**Tuning the density of SiC (wurtzite) by varying the share of Si replaced by Ge**

This section finds the share of Si replaced by Ge that gives SiC (wurtzite) a density of 3.74 g/cm³, within 0.10 g/cm³. All runs used PBEsol as implemented in Quantum ESPRESSO 7.5. Only 0, 16.7, 50, 83.3 and 100 % are available as settings for the runs.

The first run, at 50 %, gives 4.67 g/cm³. This is too high. To find the direction, we made a second run at 100 %, which gives 5.91 g/cm³. A straight line through the last two runs points to about 13 %. The run at 16.7 %, the nearest setting, gives 3.73 g/cm³. The search stops here, since the result matches 3.74 g/cm³ within the tolerance.

The table summarizes the runs described above in chronological order.

```
share replaced (%),density (g/cm³)
50,4.67
100,5.91
16.7,3.73
```